# Search for the biaxial strain in the (100) plane that gives W3Mo2N5 (Cm) a target in-plane stress

The question is at which biaxial strain in the (100) plane the in-plane stress of W3Mo2N5 (Cm) reaches 4.3 GPa, within 0.5 GPa. Calculations with PET-OMat-S in UPET answer it. No runs can be made at settings other than -1, -0.5, +0.5 and +1 %.

Run 1: -0.5 %. Result: -2.7 GPa.

Status: the value is too low. Known relation: more stretching needs more tensile stress. Next setting: +0.5 %. Result: 2.3 GPa.

The last two results define a straight line. It meets the target near +0.90 %. The next run is at +1 %, the nearest available setting, and gives 4.6 GPa.

This value is within the tolerance around the target of 4.3 GPa. The search is complete after three runs.